Among 12 crystals of space group I-4m2, one with an effective electron mass within 0.01 mₑ of 0.34 mₑ is sought. Calculations with PBE in VASP are run for one candidate at a time.

From earlier calculations, the candidates have the following values of the minimum direct gap.

| candidate | minimum direct gap (eV) |
|---|---|
| HfSi2PbO8 | 1.121 |
| RbMg2AsS | 0.950 |
| Al2GaP2N | 0.372 |
| Al2Ga3N5 | 2.298 |
| Mg5TeSe2S2 | 2.038 |
| Al2TlP3 | 1.037 |
| Ga5As4P | 0.405 |
| AlIn2N3 | 0.412 |
| YSc2GaN4 | 0.669 |
| HfSi2SnO8 | 2.627 |
| HfSi2GeO8 | 1.313 |
| HfTiSi2O8 | 2.623 |

Guided by earlier results for crystals of space group I-4m2, the search assumes that a larger minimum direct gap mostly means a larger effective electron mass. The search begins with Ga5As4P, which gives 0.03 mₑ. The result falls short of the target. Moving to a larger minimum direct gap, the next candidate is YSc2GaN4 (0.669 eV), which gives 0.28 mₑ. A straight line through the last two results puts the target at a minimum direct gap of about 0.732 eV. Of the remaining candidates, RbMg2AsS comes nearest (0.950 eV), and it gives 0.16 mₑ. The result for RbMg2AsS moved away from the target, against the rule of thumb, so minimum direct gap is not all that counts. The search goes on. With the result too low, HfSi2PbO8 follows, having a larger minimum direct gap of 1.121 eV. It gives 0.34 mₑ. This is the crystal that was looked for, so the search ends here.